Which of the crystals of three elements comes closest to a target electronic permittivity

To find a crystal among 9 crystals of three elements with an electronic permittivity of 6.3 (within 0.6), I calculated candidates one at a time using PW91 in VASP.

Here is the band gap for each candidate, taken from earlier calculations:

```
candidate              band gap (eV)
Ca2OsH6 (Fm-3m)                2.665
ScAl3N4 (Pm-3m)                2.104
Na3LiBr4 (P-43m)               4.294
ZrPtGe (half-Heusler)          1.186
LaScO3 (P3m1)                  3.474
MgGeN2 (R-3m)                  2.250
Na3LiI4 (P-43m)                3.869
TiNiGe (half-Heusler)          0.615
Sr2OsH6 (Fm-3m)                2.393
```

For crystals of three elements, earlier results suggest that a larger band gap usually comes with a lower electronic permittivity, so the choice follows that trend.

For LaScO3, the first candidate, the calculation gives 5.0. Too low. Moving to a smaller band gap, the next candidate is Ca2OsH6 at 2.665 eV, giving 4.6. Here Ca2OsH6 breaks the rule of thumb, moving away from the target, so more than band gap matters. Since the result is below the target, I picked Sr2OsH6, with a smaller band gap of 2.393 eV, and got 4.3. That moved away from the target for Sr2OsH6, so the rule based on band gap clearly has limits. With the last result too low, ScAl3N4 follows (band gap 2.104 eV, which is smaller), and it gives 6.6. With that, the search is over, since this crystal meets the target within tolerance.